# Search for a prescribed density among crystals of three elements

Using VASP with PBEsol, we screen 9 crystals of three elements one by one for a density of 5.0 g/cm³ within 0.3 g/cm³.

Each candidate's mean atomic mass is available beforehand:

| candidate | structure | mean atomic mass (u) |
|---|---|---|
| ZrSnO4 | C2 | 45.7 |
| CeY2H9 | P-3m1 | 27.3 |
| Hf3PbSe8 | Cmmm | 114.5 |
| KTlI2 | P-3m1 | 124.3 |
| DyZrHf2 | Pmm2 | 152.7 |
| HfTaN | P4/nmm | 124.5 |
| CaHfO3 | P4mm | 53.3 |
| RbSnI3 | cubic perovskite | 117.0 |
| Cu2AgSn | Pmmn | 88.4 |

Guided by earlier results, in which crystals of three elements with a higher mean atomic mass mostly show a higher density, the search proceeds accordingly.

We start with CaHfO3, whose density comes out as 6.5 g/cm³.

To lower the result, the next candidate has a lower mean atomic mass: CeY2H9 at 27.3 u, yielding 5.2 g/cm³.

This crystal meets the target of 5.0 g/cm³, ending the search after two runs.